Finding the strain along [100] under uniaxial stress at which Nb2VN3 (Cm) reaches a target volume per atom

In this protocol the strain along [100] under uniaxial stress is varied until the volume per atom of Nb2VN3 (Cm), calculated with MACE-MPA-0 in MACE, matches 10.189 Å³ within 0.008 Å³. Runs are available at -1.2, 0, +1.2 and +2.4 % and at no other setting.

The first run, at +2.4 %, gives 10.296 Å³.

As the current result is too high and stretching a crystal usually gives it more volume, the search continues on the side this indicates, with 0 %. That run gives 10.184 Å³.

Since this falls inside the tolerance, the search ends, after two runs in total.